This search looks for the strain along [100] under uniaxial stress at which the volume per atom of HfPt3Si4 (Pm) equals 16.473 Å³ within 0.005 Å³. Each run is a PBE calculation in GPAW. Only the following settings can be used for a run: 0, +0.8, +1.6 and +2.4 %.

The run at +0.8 % comes first and gives 16.406 Å³.

The value so far is too low. Since stretching a crystal usually gives it more volume, I moved to +2.4 %, which gave 16.474 Å³.

The search is complete after two runs, as the result falls within the tolerance.

By interpolation between runs, the setting for exactly 16.473 Å³ is about +2.376 %.